For Fe7CuC2 (P4/mmm), which biaxial strain in the (001) plane brings the volume per atom to 9.800 Å³, give or take 0.010 Å³? We find out by running LDA in the unnamed code. Only the settings -1.5, -1, -0.5 and 0 % can actually be computed here.

At 0 %, the first result is 9.940 Å³.

The current value is too high. From physics, stretching a crystal usually gives it more volume, so the search moves on to −1 %. The result is 9.804 Å³.

This is within the tolerance, and no further runs are needed.